# Searching crystals of three elements for a target mean nearest-neighbour distance

The search covers 9 crystals of three elements. The goal is a mean nearest-neighbour distance of 2.489 Å, within 0.020 Å. Each candidate is calculated in turn with PBEsol in VASP 6.6.1. The mean atomic mass of each candidate is already known:

| candidate | structure | mean atomic mass (u) |
|---|---|---|
| SrNi2As2 | I4/mmm | 70.97 |
| AgAu3Pb4 | R3m | 190.95 |
| SnPb3C4 | P3m1 | 98.54 |
| TiCrB3 | Cmcm | 26.46 |
| Al3Ni2Cu3 | C2/m | 48.62 |
| Zr7Pb2O16 | R-3 | 52.36 |
| HfGa2Co2 | I4/mmm | 87.16 |
| Nd2FeO4 | I4/mmm | 58.33 |
| Zn2Sn3S5 | I4/mmm | 64.72 |

The candidates are crystals of three elements. In earlier results for such crystals, a higher mean atomic mass mostly went with a larger mean nearest-neighbour distance. This rule guides the search.

1. The first candidate is Al3Ni2Cu3. Its mean nearest-neighbour distance comes out at 2.401 Å.
2. The result is below the target, so a crystal with a higher mean atomic mass comes next. This is Zn2Sn3S5, with 64.72 u. Its result is 2.502 Å.

Its value meets the target of 2.489 Å. This is the crystal that was looked for.